This section follows a search for the biaxial strain in the (0001) plane that gives ScGe2SbTe5 (P3m1) a density of 6.45 g/cm³, within 0.02 g/cm³, the density being calculated with LDA in SIESTA. At our disposal are runs at the settings -2.4, -1.2, 0, +1.2 and +2.4 % and at no others, and it is within this set that the answer has to be found.

The search opens with a run at 0 %, which gives 6.26 g/cm³. It is known that stretching a crystal usually lowers its density. With the current value too low, this fixes the side on which the search must continue, and the run with -2.4 % returned 6.44 g/cm³. That is close enough to 6.45 g/cm³, so no further run is needed.